## Setting the biaxial strain in the (0001) plane so that TaVC2 (R-3m) has the required volume per atom

Task: determine the biaxial strain in the (0001) plane for which the volume per atom of TaVC2 (R-3m) equals 10.099 Å³ to within 0.009 Å³, using PET-MAD-S 1.6 calculations in UPET 0.3.1. The runs are restricted to -0.5, 0, +0.5 and +1 %, and no other settings are available.

At 0 % the result is 10.043 Å³.
The current result is too low. Given that stretching a crystal usually gives it more volume, +0.5 % is the sensible next choice, and it yields 10.103 Å³.
The result agrees with the target of 10.099 Å³ within the tolerance, so no further runs are needed.